Effect of strain along [001] under uniaxial stress on the volume per atom of Si2Ge3Sn (I-4m2)

The strain along [001] under uniaxial stress at which Si2Ge3Sn (I-4m2) attains a volume per atom of 23.573 Å³, within 0.010 Å³, is sought through calculations with PBEsol in GPAW 26.7.0. The runs are restricted to -1, -0.5, 0, +0.5 and +1 %.

The first run, at −0.5 %, gives 23.525 Å³. The value so far is too low. Since stretching a crystal usually gives it more volume, the next run uses +0.5 %, which gives 23.622 Å³. A straight line through the last two runs reaches the target at about −0.01 %, and the nearest available setting, 0 %, gives 23.573 Å³. This meets the target of 23.573 Å³: at 0 % the value is 23.573 Å³, after three runs.